We are looking among 11 crystals that contain boron for one with a formation energy of -0.7233 eV/atom, give or take 0.0500 eV/atom. Candidates are calculated one by one with PBEsol in VASP. The volume per atom for each candidate is already known from earlier calculations:

| candidate | volume per atom (Å³) |
|---|---|
| Al2B3N5 (Imm2) | 7.56 |
| BSb (wurtzite) | 17.87 |
| InBSBr4 (F-43m) | 29.11 |
| Al4B4Sb2As5P (P1) | 18.68 |
| Cd3BN3 (P4/mmm) | 13.30 |
| Al3B3PN5 (Cm) | 10.34 |
| Al2InBN4 (P3m1) | 10.53 |
| AlBN2 (P3m1) | 8.21 |
| MnCoPt2B2 (Cm) | 10.63 |
| BN (wurtzite) | 5.89 |
| B5SbAs4 (R3m) | 14.49 |

The choice is guided by earlier results for crystals that contain boron, where a larger volume per atom usually came with a higher formation energy. Our first run is on Al4B4Sb2As5P, which gives 0.0372 eV/atom. Since the value is too high, we try MnCoPt2B2, which has a smaller volume per atom of 10.63 Å³. Result: -0.1655 eV/atom. The result is above target, so a smaller volume per atom is called for. BN has 5.89 Å³ and comes out at -1.3716 eV/atom. The straight line through the two most recent results hits the target at about 8.44 Å³ in volume per atom. Nearest remaining is AlBN2, at 8.21 Å³, giving -1.0710 eV/atom. A linear estimate from the last two points lands at about 10.89 Å³ for volume per atom. The closest remaining candidate is Al2InBN4 (10.53 Å³), which gives -0.7215 eV/atom. So this is the one, and the search ends here.